Control of the volume per atom of BaMoO4 (I4_1/a) by biaxial strain in the (001) plane

The question was at which biaxial strain in the (001) plane the volume per atom of BaMoO4 (I4_1/a) comes to 16.6 Å³, within 0.1 Å³. We answered it with PBEsol calculations in Quantum ESPRESSO. Only the settings -3, -1.5, 0, +1.5 and +3 % can be computed.

The starting point was 0 %, which gave 16.4 Å³. So far the result is too low. It is known that stretching a crystal usually gives it more volume. The search therefore moves to +1.5 %. There the value is 16.6 Å³. This lies within the tolerance of the target value. No further runs are needed.